This search looks for the biaxial strain in the (001) plane giving ZrHfTa2NbC5 (Imm2) a mean nearest-neighbour distance of 2.254 Å, with a tolerance of 0.003 Å. Each run is a PET-OMAD-S calculation in UPET. The set-up allows -3, -1.5, 0, +1.5 and +3 % only, so any answer has to come from one of these.

A first calculation at -1.5 % comes out at 2.218 Å. Current result too low. Physically, stretching a crystal usually moves its atoms apart. That points towards +1.5 %, which returns 2.244 Å. Drawing a straight line through the last two points puts the target near +2.7 %. We run the nearest available setting, +3 %, and get 2.254 Å. Inside the tolerance, so no further runs are needed. Three runs in all.